The aim was to identify the biaxial strain in the (001) plane at which LaYAl2O6 (I-42m) has a band gap of 3.504 eV, within 0.020 eV. To this end, PBEsol calculations were carried out with CP2K 2026.2. The crystal structures had been relaxed beforehand with PBE. No runs are possible at settings other than -3, -2, -1 and 0 %.

A value of 3.409 eV resulted from the initial run at -1 %. The first result is below the target, so a second point at -3 % was calculated to find the direction of change. A value of 3.160 eV was obtained.

A linear estimate based on the last two results places the target near -0.2 %. The closest available setting is 0 %, at which 3.510 eV was obtained. The target of 3.504 eV is thus met within the tolerance, and the search was concluded after three runs.